# The band gap of crystals that contain indium: a targeted search

Among 13 crystals that contain indium, we seek one whose band gap equals 1.42 eV within 0.10 eV. The band gap is computed with HSE06 in VASP, for a single candidate per run. We took the crystal structures from an earlier relaxation with r2SCAN. The following table gives the known mean atomic mass of the candidates.

| candidate | structure | mean atomic mass (u) |
|---|---|---|
| Al2GaInN4 | Amm2 | 36.8 |
| ScInN2 | Amm2 | 46.9 |
| In2CuAuTe2Se2 | C2 | 112.9 |
| In2CuAsTe2 | I-4m2 | 103.9 |
| AlIn2Ni3 | P-3m1 | 72.1 |
| Al2In2As3N | Amm2 | 65.3 |
| Al2InBi2As | Cm | 110.3 |
| ZnGa2In2CdO8 | Pm | 48.2 |
| AlGaInP3 | P3m1 | 50.7 |
| InAgO2 | R-3m | 63.7 |
| Ga6In6Sb9AsP2 | P1 | 97.5 |
| YScInN3 | I4mm | 48.5 |
| In6As5N | P31m | 89.8 |

For crystals that contain indium, earlier results indicate that the band gap is mostly smaller when the mean atomic mass is higher. The next candidate is chosen with this in mind.

The first candidate is ScInN2. Its band gap comes out as 1.87 eV. Too high. The next candidate should have a higher mean atomic mass, so we take InAgO2, whose mean atomic mass is 63.7 u. Result: 1.62 eV. The last two results, on a straight line, point to a mean atomic mass of roughly 77.1 u. Among those left, AlIn2Ni3 is closest (72.1 u). Result: 0.00 eV. From a linear estimate through the two most recent results, the target should lie at a mean atomic mass of about 64.7 u. The next candidate is Al2In2As3N, with 65.3 u, and it gives 0.00 eV. At this point the protocol stops. The rule we followed, together with the results collected so far, places the mean atomic mass of the wanted crystal between 63.7 u and 65.3 u. No candidate that remains untried has a mean atomic mass in that interval. The nearest value we obtained was 1.62 eV, for InAgO2.